Screening crystals of three elements for a wanted band gap

The question here is which of 10 crystals of three elements has a band gap of 2.84 eV, within 0.10 eV. We calculate the band gap for one candidate at a time with PBE+U in Quantum ESPRESSO. The crystal structures had been relaxed with PBEsol before these calculations. The mean atomic mass is already known for every candidate, as listed below.

```
candidate  structure  mean atomic mass (u)
MgSb2O6         C2/m                    40
Cu4BrN         P-43m                    58
ZnCdO2         P-4m2                    52
HfTiO4         P-4m2                    48
TaNbO5          I4mm                    51
CuAgO           Cmme                    62
Zr2GeO6           C2                    39
Na2CrO4         Cmcm                    23
FeSeS       P2_12_12                    56
Cu4NCl         P-43m                    51
```

In earlier results for crystals of three elements, the crystals with a smaller band gap were mostly the ones with a higher mean atomic mass, so we use the mean atomic mass to guide the search.

1. First up is CuAgO, with a band gap of 0.39 eV.
2. That is too low. The next candidate, MgSb2O6, has a lower mean atomic mass (40 u) and gives 1.54 eV.
3. Since that falls short, we go for a lower mean atomic mass. Na2CrO4, with a mean atomic mass of 23 u, gives 2.91 eV.

This is close enough to the target of 2.84 eV, so the search ends with this crystal after three runs.